Our target is a bulk modulus of 56.71 GPa, with a tolerance of 7.00 GPa. The candidates are 9 crystals of space group Pm-3m. We compute their bulk moduli one by one with PBEsol in VASP. For each candidate, the mean nearest-neighbour distance is known from earlier work. We list them here.

```json
[
  {"candidate": "La4AsN3", "mean nearest-neighbour distance (Å)": 2.76},
  {"candidate": "NaAg3Cl4", "mean nearest-neighbour distance (Å)": 2.73},
  {"candidate": "TiNb3C4", "mean nearest-neighbour distance (Å)": 2.21},
  {"candidate": "ScCo3C", "mean nearest-neighbour distance (Å)": 2.04},
  {"candidate": "NbIn3N4", "mean nearest-neighbour distance (Å)": 2.30},
  {"candidate": "LaLu3S4", "mean nearest-neighbour distance (Å)": 2.73},
  {"candidate": "Y3ScS4", "mean nearest-neighbour distance (Å)": 2.70},
  {"candidate": "Sr3PbSe4", "mean nearest-neighbour distance (Å)": 3.09},
  {"candidate": "La4Se3S", "mean nearest-neighbour distance (Å)": 2.98}
]
```

We can use a trend found in earlier results for crystals of space group Pm-3m. In these crystals, the bulk modulus is mostly lower where the mean nearest-neighbour distance is larger. That guides our choice. The first candidate is ScCo3C. Its bulk modulus comes out as 235.28 GPa. The result exceeds the target. The next candidate should have a larger mean nearest-neighbour distance. We take Y3ScS4, whose mean nearest-neighbour distance is 2.70 Å, and obtain 104.32 GPa. A straight line through the last two results puts the target at a mean nearest-neighbour distance of about 2.94 Å. Of the remaining crystals, La4Se3S comes nearest, with 2.98 Å. It gives 80.91 GPa. The last result lies above the target. We pick Sr3PbSe4, since its mean nearest-neighbour distance of 3.09 Å is larger. Its result is 46.76 GPa. Consider the range that the search rule and the earlier results allow. The wanted mean nearest-neighbour distance lies between 2.98 Å and 3.09 Å. We check the untried candidates against this range. None of them falls inside it. The best result remains 46.76 GPa, obtained for Sr3PbSe4.